**Searching crystals of space group Cm for a wanted band gap**

The task: among 11 crystals of space group Cm, find a crystal with a band gap of 0.476 eV, within 0.040 eV. Quantum ESPRESSO with PW91 calculates one candidate after another. PBE provides the relaxed crystal structures that these calculations start from.

The known mean atomic mass of all candidates appears in the following table.

| candidate | mean atomic mass (u) |
|---|---|
| Y3Sc2InN6 | 46 |
| GaInO3 | 47 |
| Sc2Sn2Te5 | 107 |
| Sc2GeSnTe5 | 102 |
| AlInP2 | 51 |
| TaW5N6 | 99 |
| TaMo5N6 | 62 |
| AlGaIn2P4 | 56 |
| Sc2Ge2Te5 | 97 |
| Hg6Te5S | 156 |
| Cd6Te5S | 112 |

Earlier results for crystals of space group Cm guide the search. In these crystals, the band gap is mostly smaller when the mean atomic mass is higher.

The search starts with GaInO3, whose band gap comes out as 1.068 eV.

The result lies above the target. We therefore turn to Sc2Ge2Te5, whose mean atomic mass of 97 u is higher, and obtain 0.690 eV.

From a straight line through the last two results, the target corresponds to a mean atomic mass of about 125 u. Of the crystals left, Cd6Te5S (112 u) fits best and returns 0.392 eV.

A straight line through the last two results puts the target at a mean atomic mass of about 108 u. Among the crystals left, Sc2Sn2Te5 comes nearest with 107 u, and it gives 0.513 eV.

So the search ends here, with the crystal it looks for.